We determine, with r2SCAN calculations in VASP, the share of F replaced by Cl that brings the volume per atom of LuYF6 (Fm-3m) to 25.58 Å³ within 0.50 Å³. Calculations are available only at 0, 33.3, 50, 83.3 and 100 %.

We start at 83.3 %, which gives 32.19 Å³.
This exceeds the target. A second run at 100 % is needed to find the direction, and it gives 35.36 Å³.
Drawing a straight line through the last two results gives about 48 % for the target. We use 50 %, the nearest available setting, and obtain 26.56 Å³.
This step was in the right direction but too short. Continuing to 33.3 % gives 24.20 Å³.
No setting meets the target. The target lies between the results for the neighbouring settings 33.3 % and 50 %, but neither is within the tolerance. The closest is 50 %, with 26.56 Å³. Linear interpolation between the two results reaches 25.58 Å³ at about 43 %.